At which biaxial strain in the (0001) plane does GaIn3O6 (R3) attain a minimum direct gap of 2.841 eV within 0.007 eV? I address this question with HSE06@PBE in GPAW 26.7.0. The structures used here had been relaxed beforehand with PBE, a different method. I could only run calculations at -3, -2, -1 and 0 %, so the answer is restricted to these settings.

A first calculation at -2 % results in 2.802 eV.
The value lies below the target. With only one point I cannot tell the direction, so I try -3 % next and obtain 2.837 eV.
This is close enough to 2.841 eV to meet the tolerance, and I stopped there.